**Selecting from films that contain aluminium by surface energy**

Using PBEsol in the unnamed code, candidates from 8 films that contain aluminium are calculated one after another until one has a surface energy of 0.462 J/m², within 0.090 J/m². Known mean nearest-neighbour distance of the candidates, from earlier calculations, is listed below.

```
candidate,crystal structure,film,mean nearest-neighbour distance (Å)
AlSb(010),Cm,9.6 Å,2.695
AlInSbAs(11-20),P3m1,4.3 Å,2.509
Al4CoNiRu2(100),I4/mmm,8.3 Å,2.469
Al6NiCuPt2(11-20),P3m1,4.1 Å,2.481
Li3AlGa2O6(010),Cm,9.2 Å,1.786
TiAl4Co(010),Amm2,3.9 Å,2.436
Al5Co2NiIr2(110),P2/m,10.6 Å,2.433
TiAlCoRu(110),F-43m,6.3 Å,2.470
```

Earlier results show a pattern for films that contain aluminium. Those with a larger mean nearest-neighbour distance mostly have a lower surface energy, which guides the next pick.

1. For Al4CoNiRu2(100), the first candidate, the result is 2.326 J/m².
2. Too high. Next comes AlSb(010), with a larger mean nearest-neighbour distance of 2.695 Å, giving 0.394 J/m².

The match to 0.462 J/m² identifies this crystal as the one sought. Two runs were made in all.